Finding the biaxial strain in the (100) plane that gives InS (Pnnm) a chosen minimum direct gap

The goal is the biaxial strain in the (100) plane at which InS (Pnnm) has a minimum direct gap of 1.37 eV, to within 0.02 eV. Each run uses PBE in GPAW 26.7.0. Calculations can be done for 0, +1.2, +2.4 and +3.6 % and for no other setting.

At +1.2 %, the result is 1.60 eV. That is too high. One run does not show which way to go, so we try 0 %. This gives 1.72 eV.

Assuming a straight line through the last two runs, the target falls at about +3.5 %. The nearest setting, +3.6 %, gives 1.38 eV. The target is 1.37 eV, and this result lies within the tolerance. We stop here.